Calculations with LAK in VASP are used to search 9 crystals that contain hafnium for one with a band gap of 4.5 eV, within 0.1 eV. Only one candidate is calculated at a time. Prior to these calculations, each crystal structure was relaxed with PBEsol. Below, each candidate is listed together with its known mean atomic mass.

```
candidate          mean atomic mass (u)
HfTi2Pb3O9 (Cmmm)                  69.3
HfIn2WO7 (Cm)                      64.0
HfSiGe2 (R3m)                      88.0
Zr3HfS8 (P-4m2)                    59.1
ZrHfC2 (P4/mmm)                    73.4
ZrHfSiSe6 (P3m1)                   85.7
SrHfTiPbO6 (I-4)                   61.7
Zr5Hf2N7 (C2/m)                    65.1
BaHfAl2O6 (Imm2)                   46.6
```

Earlier results for crystals that contain hafnium show that those with a higher mean atomic mass mostly have a smaller band gap. This is used to guide the choice of the next candidate.

Zr5Hf2N7 is calculated first. The result is 0.0 eV. A value below the target calls for a crystal with a lower mean atomic mass. The choice falls on BaHfAl2O6 (46.6 u), which yields 4.5 eV. The search is concluded here, as this crystal gives the required value.